To find the biaxial strain in the (111) plane at which SiC (zinc blende) has a mean nearest-neighbour distance of 1.8966 Å within 0.0003 Å, runs at several settings are calculated with PET-OMat-S in UPET. Calculations are available only at -1, -0.5, 0, +0.5 and +1 %.

At −0.5 %, the first calculation gives 1.8879 Å. So far the value is too low. It is known that stretching a crystal usually moves its atoms apart, and this points to +0.5 % as the next setting. The calculation there gives 1.8956 Å.

The last step helped but fell short, so +1 %, further on, comes next. It yields 1.8964 Å. This meets the target of 1.8966 Å within the tolerance, which ends the search.